We look for a crystal among 10 crystals of space group R3m whose effective electron mass is 0.394 mₑ, to within 0.009 mₑ. Candidates are calculated one by one with r2SCAN in VASP.

The minimum direct gap of each candidate is known from earlier calculations and is listed below.

```
candidate   minimum direct gap (eV)
GeSnTeS                         0.6
B5Sb2AsP2                       1.5
ZnS                             2.7
Cd4HgS5                         0.9
Zn2Hg2SeS3                      0.6
HfSnO3                          3.1
LuGaO3                          1.9
AlIn4As5                        0.4
Al3InSb2P2                      0.9
ScInCdO4                        1.7
```

In earlier results for crystals of space group R3m, the effective electron mass was mostly larger when the minimum direct gap was larger. The next candidate is chosen with this in mind.

1. Starting with ScInCdO4, we obtain 0.272 mₑ.
2. Since the value falls short of the target, ZnS was taken next because of its larger minimum direct gap of 2.7 eV. The result is 0.196 mₑ.
3. This did not go as the rule of thumb suggested: ZnS is further from the target. The minimum direct gap is only part of the picture, so we continue. Since the value falls short of the target, HfSnO3 was taken next because of its larger minimum direct gap of 3.1 eV. The result is 0.394 mₑ.

The search therefore ends with this crystal.